Using CHGNet 0.3.0 in the chgnet package, runs at several settings of share of S replaced by Te are made until the lattice parameter a of HfSn2SeS5 (single layer) lies within 0.010 Å of 3.864 Å. Results can be obtained for 0, 40, 60, 80 and 100 %, and for no other settings.

Run one is made at 40 % and gives 3.837 Å. Too low so far. A second run at 60 %, needed to see the direction, gives 3.870 Å.

Since this lies within the tolerance of the target value, no further runs are needed. Between the runs, an interpolation gives about 56.4 % for exactly 3.864 Å.